**Selection from crystals that contain scandium by volume per atom**

Calculations with MACE-MPA-0 in MACE 0.3.16 were used to find, among 11 crystals that contain scandium, one whose volume per atom is 15.56 Å³, within 0.30 Å³. One candidate was calculated at a time.

The mean atomic mass is already known for every candidate and is listed below:

```json
[
  {"candidate": "NaScMn2O6 (I-42m)", "mean atomic mass (u)": 27},
  {"candidate": "ScGa4Mo2 (I4/mmm)", "mean atomic mass (u)": 74},
  {"candidate": "ScInN2 (P-4m2)", "mean atomic mass (u)": 47},
  {"candidate": "ScVGe4 (F222)", "mean atomic mass (u)": 64},
  {"candidate": "MgScAu6 (P-6m2)", "mean atomic mass (u)": 156},
  {"candidate": "Sc2Al3BN6 (P3m1)", "mean atomic mass (u)": 22},
  {"candidate": "ScAlO3 (R3m)", "mean atomic mass (u)": 24},
  {"candidate": "Y2ScTaO7 (Cmmm)", "mean atomic mass (u)": 47},
  {"candidate": "ScPd3 (Cu3Au type)", "mean atomic mass (u)": 91},
  {"candidate": "Sc3ZrHf2FeTe2 (Amm2)", "mean atomic mass (u)": 99},
  {"candidate": "ScNbGe2O8 (I-4)", "mean atomic mass (u)": 34}
]
```

The candidates were chosen with the help of earlier results for crystals that contain scandium, in which a higher mean atomic mass mostly goes together with a larger volume per atom.

The search was started with ScGa4Mo2, which gave 16.43 Å³.

Too high a result was obtained, and the next candidate, ScVGe4, was picked for its lower mean atomic mass of 64 u. Its result is 16.23 Å³.

The last two results, joined by a straight line, reach the target at a mean atomic mass of about 30 u. The candidate nearest to this, NaScMn2O6 (27 u), gave 10.39 Å³.

Too low a result was obtained, and the next candidate, ScInN2, was picked for its higher mean atomic mass of 47 u. Its result is 15.40 Å³.

With this value the target of 15.56 Å³ is reached within the tolerance, and this crystal was taken as the answer after four runs.